For PdPt3SiGe3 (Pm), the aim was to find the biaxial strain in the (010) plane at which the density came to 12.21 g/cm³, to within 0.01 g/cm³. This was done by calculations with PBEsol, using GPAW 26.7.0. Only the settings -1.6, -0.8, 0, +0.8 and +1.6 % were open to calculation.

The first run, at 0 %, gave 12.32 g/cm³. So far the result had been too high. It is known that stretching a crystal usually lowers its density. The search therefore moved to +0.8 %, and this gave 12.24 g/cm³.

The previous step had fallen short of the target while going in the right direction, so +1.6 % was taken next. It gave 12.17 g/cm³. Neither of the neighbouring settings +0.8 % and +1.6 % gave a result within the tolerance, although the target of 12.21 g/cm³ lay between them. Of the two, +0.8 % was closer, with 12.24 g/cm³. By a straight line between the results, the target corresponded to about +1.14 %.